Finding the pressure that gives MgAg (CsCl type) a chosen lattice parameter a

Calculations with vdW-DF-C09, run in SIESTA 5.4.2, can tell us at which pressure the lattice parameter a of MgAg (CsCl type) comes to 3.239 Å, within a tolerance of 0.005 Å. The calculations can only be carried out at a fixed set of settings, namely 0, 2, 4, 6 and 8 GPa.

The search opens at 0 GPa, with a result of 3.290 Å.

With the current result too high, physics offers a clear hint: pressure usually shortens the lattice parameters. Following that hint, the search moves to 4 GPa, which gives 3.237 Å.

This is close enough to the target of 3.239 Å, so the search stops after two runs.